# Looking for the pressure that gives WMoN (R3m) the wanted density

Task: tune the pressure until WMoN (R3m) has a density of 13.839 g/cm³, within 0.010 g/cm³. All runs are PBEsol in GPAW 26.7.0. The available settings are limited to 0, 1.5, 3, 4.5 and 6 GPa, and the answer must be sought among these.

The first run, at 0 GPa, gives 13.757 g/cm³.

With the value too low and knowing that pressure raises the density, we step over to 3 GPa. That run gives 13.873 g/cm³.

Going by a linear estimate, about 2.1 GPa. The nearest setting is 1.5 GPa, giving 13.815 g/cm³.

No setting hits the target. 1.5 GPa and 3 GPa are neighbours and their results bracket 13.839 g/cm³, yet both miss the tolerance. Best of the two is 1.5 GPa with 13.815 g/cm³. Interpolating linearly, the target would be reached at about 2.1 GPa.